This search targets a mean nearest-neighbour distance of 2.2734 Å (within 0.0020 Å) for GaCuS2 (I-42d), varying the biaxial strain in the (110) plane. All runs use PET-OMAD-S in UPET 0.3.1. Runs can be performed at -3.6, -2.4, -1.2 and 0 %, but not at any intermediate setting.

The first calculation, at −1.2 %, yields 2.2607 Å.

The result so far is too low. Since stretching a crystal usually moves its atoms apart, we move to 0 %, which gives 2.2744 Å.

This lies within the tolerance, which completes the search.

Between the calculated points, a value of exactly 2.2734 Å corresponds to about −0.09 %.